The search concerned Ga3Ag3Sn2 (Pmm2): at which pressure would its lattice parameter c be 6.03 Å, within 0.01 Å? It was carried out with PBE in VASP 6.6.1. Calculations could be performed at 0, 0.5, 1 and 2 GPa, and at these settings alone.

Starting at 0 GPa, the calculation gave 6.18 Å. So far the result had been too high. It is known that pressure usually shortens the lattice parameters. The search therefore moved to 1 GPa, and this gave 6.10 Å.

By a linear estimate through the last two points, the target lay at about 1.87 GPa. At 2 GPa, the nearest setting that could be used, the result was 6.03 Å. This result met the target of 6.03 Å within the tolerance, which ended the search after three runs.